Which thickness of a film with (001) faces gives KI (rock salt) the minimum direct gap we want?

Using HSE06@PBE in GPAW, we search for the thickness of a film with (001) faces at which the minimum direct gap of KI (rock salt) equals 4.801 eV within 0.003 eV. The atomic positions and cell shapes were relaxed with PBE first. The available runs cover 7.2, 10.8, 14.4 and 18 Å, and no other settings.

Our first run is at 18 Å. The result is 4.787 eV.

Our first run sat at the end of the range of settings, and its value came out too low. Only settings on one side remain, so we try 10.8 Å next, which gives 4.808 eV.

With the target bracketed by 10.8 Å and 18 Å, the next setting is 14.4 Å. It gives 4.801 eV.

The result is within the tolerance, and the search is finished after three runs.

To keep track, every run mentioned above is listed here in the order in which it was made.

```
thickness (Å),minimum direct gap (eV)
18,4.787
10.8,4.808
14.4,4.801
```